The aim here is to find the biaxial strain in the (100) plane at which Ca2SiO4 (I4/mmm) has a volume per atom of 10.43 Å³, within 0.02 Å³. The volume per atom was calculated with r2SCAN in the unnamed code. Only the settings -1, 0, +1 and +2 % are accessible in these calculations.

A first run at 0 % gives 10.57 Å³.
Our value is too high. We know that stretching a crystal usually gives it more volume, so the next setting to try is -1 %, and it yields 10.44 Å³.
This is within the tolerance of the target, and the search ends here.